Among 8 crystals that contain aluminium, we look for a band gap of 1.57 eV within 0.20 eV. Candidates are run one after another, with r2SCAN+rVV10 in VASP. Before the calculations, the structures were relaxed with PBE. Each candidate's mean atomic mass is given here:

```
candidate          mean atomic mass (u)
Al5In (C2/m)                      41.62
Al4SbP3 (Amm2)                    40.33
ScAl2GaN4 (Pm)                    28.08
Al3InO6 (R32)                     29.18
TiAl2Co2W (Pm)                    67.26
Mn2Al2GaPb (P4mm)                 73.46
AlInS3 (P6_3/mmc)                 47.60
LaLuAl2O6 (I-42m)                 46.38
```

Earlier results show a trend for crystals that contain aluminium. A higher mean atomic mass usually comes with a smaller band gap. We choose candidates with this in mind.

The first candidate is LaLuAl2O6. Its band gap comes out as 4.32 eV.

Since the result is too high, the next candidate has a higher mean atomic mass: TiAl2Co2W, at 67.26 u, giving 0.00 eV.

That falls short. A lower mean atomic mass should help, so we take AlInS3 with 47.60 u. It yields 1.53 eV.

The target is met by AlInS3, at 1.53 eV, after three runs.